Among 11 films with (010) faces that contain oxygen, one with an electron affinity of 5.1 eV within 0.1 eV is searched for. Each candidate is calculated in turn with LDA using VASP. For each candidate, the mean nearest-neighbour distance from previous calculations is shown in the table below.

| candidate | crystal structure | film | mean nearest-neighbour distance (Å) |
|---|---|---|---|
| TiZnMoO6(010) | Cm | 7.3 Å | 1.800 |
| SiO2(010) | Cc | 4.3 Å | 1.627 |
| Mg4CdO5(010) | Immm | 4.3 Å | 2.103 |
| LaYSc2O6(010) | Cm | 5.1 Å | 2.024 |
| Nb2O5(010) | Pmmn | 12.8 Å | 1.868 |
| ZrHfO4(010) | Pmmn | 7.1 Å | 1.997 |
| HfSiO4(010) | Cmmm | 9.7 Å | 1.840 |
| SnSiO4(010) | Cmmm | 9.6 Å | 1.836 |
| Li3Zn2SbO6(010) | C2/m | 4.5 Å | 1.929 |
| NbAlO4(010) | Cmmm | 6.5 Å | 1.868 |
| Ta2O5(010) | Cmmm | 13.0 Å | 1.921 |

Earlier results for films with (010) faces that contain oxygen show that those with a larger mean nearest-neighbour distance mostly have a smaller electron affinity. This is used to guide the choice of candidates.

1. SnSiO4(010) is calculated first, giving 5.9 eV.
2. Too high. A larger mean nearest-neighbour distance is chosen next, that of Ta2O5(010) (1.921 Å), which yields 5.1 eV.

This crystal is therefore the one that was sought, and the search ends.